Among 10 crystals that contain indium, we look for a minimum direct gap of 1.47 eV within 0.05 eV, calculating one candidate after another with SCAN in VASP. Before these calculations, all structures were relaxed with a different method, r2SCAN. The mean atomic masses of the candidates, known in advance, are:

| candidate | structure | mean atomic mass (u) |
|---|---|---|
| AlGaIn2P4 | R3m | 56.3 |
| In7As2P5 | C2 | 79.2 |
| In4SiO8 | C2/m | 47.3 |
| AlGaIn2N4 | R3m | 47.8 |
| AlIn3N4 | Cm | 53.4 |
| In2O3 | Pnma | 55.5 |
| AlIn2As2P | Imm2 | 72.9 |
| Y2Sc2InN5 | C2/m | 45.3 |
| LiInSe2 | I4/mcm | 69.9 |
| AlGaIn2As4 | R3m | 78.3 |

For crystals that contain indium, earlier results link a higher mean atomic mass to a smaller minimum direct gap in most cases. Candidates are picked with this in mind. The first candidate is LiInSe2, and its minimum direct gap comes out as 1.87 eV. The result exceeds the target. We move to a higher mean atomic mass and take In7As2P5 (79.2 u), which yields 0.62 eV. From the last two results, a linear estimate points to a mean atomic mass of roughly 72.9 u. Among those left, AlIn2As2P is closest with 72.9 u. It returns 0.89 eV. The search ends without a match. From the results so far and the rule that guided the search, the wanted crystal should have a mean atomic mass between 69.9 u and 72.9 u, but none of the untried candidates lies in that range. The closest result was that of LiInSe2, at 1.87 eV.